Using Quantum ESPRESSO with PBE, runs at several values of the biaxial strain in the (110) plane are made until the Fermi velocity of Al2NiCu (P4/mmm) is within 0.03 ×10⁵ m/s of 9.05 ×10⁵ m/s. Runs are available only at the following settings: -4.5, -3, -1.5 and 0 %.

The search starts at 0 %, which gives 9.23 ×10⁵ m/s. A first run at the edge of the range gave too high a value. There is nothing further out to try, so the search moves inward to −1.5 %, which yields 9.22 ×10⁵ m/s. The last step went the right way but not far enough, so the next run goes further, to −4.5 %. It gives 8.72 ×10⁵ m/s. A linear estimate based on the last two runs suggests −2.5 %. Since −3 % is the nearest setting available, that is where the next run goes. It gives 9.06 ×10⁵ m/s. That falls within the tolerance, which completes the search in four runs.